Workflow record: volume per atom of Sc4InN5 (Immm) controlled by strain along [001] under uniaxial stress

Runs with PET-MAD-S 1.6 in UPET were made to find the strain along [001] under uniaxial stress at which Sc4InN5 (Immm) had a volume per atom of 11.55 Å³, within 0.01 Å³. The set of settings at which runs could be made was restricted to -1.2, 0, +1.2 and +2.4 %.

At +1.2 %, the first run gave 11.64 Å³. The current value was too high, and stretching a crystal usually gives it more volume. Accordingly, -1.2 % was chosen as the next setting. Its run gave 11.47 Å³.

Following a straight line through the last two points, the target was expected at about -0.1 %. The next run, at 0 %, gave 11.55 Å³. This met the tolerance, and no further runs were needed. In total, three runs were made.